# The volume per atom of Ge (diamond) as a function of biaxial strain in the (110) plane: work so far

At which biaxial strain in the (110) plane does Ge (diamond) reach a volume per atom of 23.2 Å³, within 0.1 Å³? We settle this with Tersoff calculations done in LAMMPS. The calculations can be done at -1.5, 0, +1.5 and +3 % and at no other settings.

Our first calculation was done at +3 %. It gives 23.7 Å³. Our current value was too high. Physics helps here: stretching a crystal usually gives it more volume. That fixes the side of the next setting, +1.5 %, and the run there gave 23.2 Å³. The value is within the tolerance, and we stopped the search at this point, after two runs in total.